Which strain along [1-100] under uniaxial stress brings the mean nearest-neighbour distance of HfSe2 (CdI2 type) to 2.6683 Å, give or take 0.0002 Å? The calculations below, done with r2SCAN+D3(BJ) in the unnamed code, settle it. As for the grid, it covers -1.6, -0.8, 0, +0.8 and +1.6 % and nothing in between, since no other settings could be run.

Starting at 0 %, the result is 2.6675 Å. So far the result is too low, and stretching a crystal usually moves its atoms apart. That points to +1.6 %, and running it gave 2.6684 Å.

Close enough: the result is within tolerance, and two runs were needed in total. To hit 2.6683 Å exactly, interpolation between runs suggests about +1.422 %.